This section describes a search for the strain along the line at right angles to a shortest lattice vector under uniaxial stress that brings the band gap of W2MoS6 (single layer) to 1.822 eV, within a tolerance of 0.006 eV. All runs used PBEsol in Quantum ESPRESSO. Runs could be performed only at 0, +0.8, +1.6 and +2.4 %.

The search begins at 0 %, with a result of 1.860 eV. Because the first run was made at an extreme setting and its value came out too high, the search can move in one direction only. With +1.6 %, the result is 1.784 eV. The linear estimate based on the last two runs is about +0.80 %. At +0.8 %, the nearest setting available, the result is 1.823 eV. That result lies within the tolerance, so the search stops after three runs.